At which pressure does BN (P-6m2) have a density of 2.35 g/cm³, within 0.02 g/cm³? We answer this question with LDA calculations in CP2K 2026.2. Only the settings 0, 2, 4 and 8 GPa are open to us for calculations.

The search starts at 4 GPa, where the result is 2.58 g/cm³. So far the result is too high. We know that pressure raises the density. This points to 0 GPa, which yields 2.36 g/cm³. This lies within the tolerance of the target, so the search ends after two runs.